We search 8 crystals that contain hafnium for one with a density of 13.670 g/cm³ to within 0.100 g/cm³. Candidates are calculated one after another using PBE+SOC in VASP 6.6.1.

Each candidate's mean atomic mass is available beforehand and is shown below.

```
candidate    structure  mean atomic mass (u)
HfB2            P6/mmm                 66.70
HfO2          fluorite                 70.16
HfC          rock salt                 95.25
HfRu         CsCl type                139.78
HfN          rock salt                 96.25
HfC        zinc blende                 95.25
HfRh3       Cu3Au type                121.81
HfB          rock salt                 94.65
```

Earlier results for crystals that contain hafnium show a tendency for the density to be higher when the mean atomic mass is higher. This is used to guide the selection.

The search begins with HfO2. Its density is 10.708 g/cm³. Since the result is too low, the next candidate should have a higher mean atomic mass. We choose HfRh3, with 121.81 u, and obtain 13.249 g/cm³. The value falls short of the target, so we turn to a higher mean atomic mass and calculate HfRu (139.78 u), which yields 13.618 g/cm³. No further crystals need to be examined, since this one meets the target within the tolerance.